Tuning the density of AlP (zinc blende) by varying the biaxial strain in the (001) plane

To find the biaxial strain in the (001) plane at which AlP (zinc blende) has a density of 2.32 g/cm³ (within 0.01 g/cm³), I ran PET-OMat-S calculations in UPET 0.3.1. Runs are restricted to the following settings: -2, -1, 0, +1 and +2 %.

Starting at 0 %, the result is 2.30 g/cm³. So far the value is too low. The next setting follows from the fact that stretching a crystal usually lowers its density, which points to -2 %. Its result is 2.35 g/cm³. From the last two runs, a linear estimate lands at about -0.8 %. At -1 %, the closest setting available, the result is 2.33 g/cm³. That meets the target within the tolerance, and the search ends there.